**Screening of crystals that contain cadmium for a chosen value of the band gap**

I ask which of 9 crystals that contain cadmium has a band gap of 2.255 eV, within 0.100 eV, and calculate the band gap one candidate at a time with PBEsol in Quantum ESPRESSO.

The table gives the mean nearest-neighbour distance of every candidate, as obtained in earlier calculations.

| candidate | mean nearest-neighbour distance (Å) |
|---|---|
| ZnCdMo2O8 (P2) | 1.8680 |
| CdSeO3 (Pnma) | 1.8380 |
| BeCdSeS (R3m) | 2.2284 |
| CsCdP3O6 (R3) | 1.7696 |
| Zn2CdSeS2 (I-4m2) | 2.3853 |
| CdHgTeS (P3m1) | 2.6051 |
| YCdAu2 (Heusler) | 2.9647 |
| GaCd2AgO4 (I-42m) | 1.9990 |
| Cd6TeS5 (P3m1) | 2.5460 |

Among crystals that contain cadmium, a larger mean nearest-neighbour distance has mostly gone with a smaller band gap in earlier results, and I rely on this to choose among the candidates.

I begin with GaCd2AgO4 and find a band gap of 0.000 eV. Since the value is too low, the next candidate should have a smaller mean nearest-neighbour distance. I take CsCdP3O6 (1.7696 Å), which yields 3.157 eV. A linear estimate from the last two points gives a mean nearest-neighbour distance of about 1.8351 Å. I therefore calculate CdSeO3, with 1.8380 Å the closest remaining, and get 3.188 eV. CdSeO3 does not follow the rule of thumb, indicating that factors other than the mean nearest-neighbour distance also count. Since the value is too high, the next candidate should have a larger mean nearest-neighbour distance. I take ZnCdMo2O8 (1.8680 Å), which yields 2.259 eV. This crystal is the one sought, as its value is close enough to 2.255 eV to meet the tolerance.